# Search among crystals that contain oxygen for a prescribed band gap

Which of 12 crystals that contain oxygen has a band gap of 5.041 eV within 0.100 eV? To answer this, the band gap was calculated candidate by candidate using G0W0@PBE in VASP. All crystal structures were relaxed beforehand with HSE06.

For all candidates, the mean atomic mass is already known and is given in the following table.

| candidate | mean atomic mass (u) |
|---|---|
| Li2LaAlO4 (C2/m) | 30 |
| ZnO (P6_3mc) | 41 |
| BaCaTi2O6 (Pmm2) | 37 |
| Na2CO3 (P6_3/mmc) | 18 |
| LiTaO3 (R3c) | 47 |
| LaAlAu2O4 (C2/m) | 78 |
| Cd4SiGeO8 (P2/m) | 48 |
| LaAlAg2O4 (C2/m) | 56 |
| LiScO2 (R-3m) | 21 |
| BaTi2PbO6 (Pmm2) | 54 |
| ScAuO2 (R-3m) | 68 |
| NaLiTa2O6 (R3) | 49 |

For crystals that contain oxygen, earlier results indicate that the band gap tends to be smaller when the mean atomic mass is higher. This was used to select the next candidate.

The calculation for LiTaO3, taken first, yields 5.439 eV. Since the value exceeds the target, BaTi2PbO6 was taken next because of its higher mean atomic mass of 54 u. The result is 4.022 eV. Linear estimate: a mean atomic mass of about 49 u. Nearest remaining candidate: NaLiTa2O6, with 49 u. Result: 5.031 eV. This crystal meets the criterion, and the search stops here.